Aim: find which of 13 crystals of two elements reaches a maximum zone-centre phonon frequency without LO shift of 788.2 cm⁻¹, give or take 5.0 cm⁻¹. Method PBEsol, program VASP, one crystal at a time. The candidates with their known mean atomic mass:

| candidate | structure | mean atomic mass (u) |
|---|---|---|
| Ga2Ru | P4/mmm | 80.2 |
| AgMo | Pmma | 101.9 |
| SrSe2 | I4/mcm | 81.9 |
| Ca2Si | antifluorite | 36.1 |
| CoCu | Pmmn | 61.2 |
| GeSe2 | I-42d | 76.9 |
| NiB | Cmcm | 34.8 |
| CrSb | NiAs type | 86.9 |
| InAu2 | I4/mcm | 169.6 |
| ZnTe | zinc blende | 96.5 |
| MgSe | R3m | 51.6 |
| RuSi2 | fluorite | 52.4 |
| AlNi | CsCl type | 42.8 |

My choice follows earlier results for crystals of two elements, in which a higher mean atomic mass mostly came with a lower maximum zone-centre phonon frequency without LO shift. Run 1 is CrSb, giving 280.4 cm⁻¹. Too low. I switch to a lower mean atomic mass, choosing NiB at 34.8 u: 790.7 cm⁻¹. That is the one. I stop here.